Exercise: matching a formation energy within a set of crystals of space group I-4m2

Suppose a formation energy of -2.9065 eV/atom is required, within 0.1000 eV/atom. Which of 16 crystals of space group I-4m2 provides it? We calculate candidates one at a time, using VASP with PBE.

Here are the candidates together with their volume per atom, taken from earlier calculations.

| candidate | volume per atom (Å³) |
|---|---|
| LaFePtSn2 | 22.92 |
| HfNbGe2O8 | 11.76 |
| RbAlH4 | 18.12 |
| LiHfFeO4 | 11.56 |
| GeBi2Te2Se2 | 31.80 |
| YNbO4 | 14.94 |
| In3SbP2 | 29.63 |
| Al5SbAs2P2 | 23.62 |
| Ti2Nb2Ni2C | 13.83 |
| Ga3SbAs2 | 25.79 |
| HfTiS4 | 22.14 |
| YTaO4 | 14.99 |
| ScNbSi2O8 | 10.65 |
| Ga3Sb2P5 | 23.92 |
| InPb | 30.84 |
| KNa3Cu4Mo4N8 | 15.49 |

Earlier results for crystals of space group I-4m2 show that those with a larger volume per atom mostly have a higher formation energy. This guides the choice of the next candidate.

1. To start, we take KNa3Cu4Mo4N8, which gives 0.0852 eV/atom.
2. Too high, then. Next is ScNbSi2O8, whose volume per atom of 10.65 Å³ is smaller, and it yields -2.8873 eV/atom.

Since this crystal meets the target, the search is complete after two runs.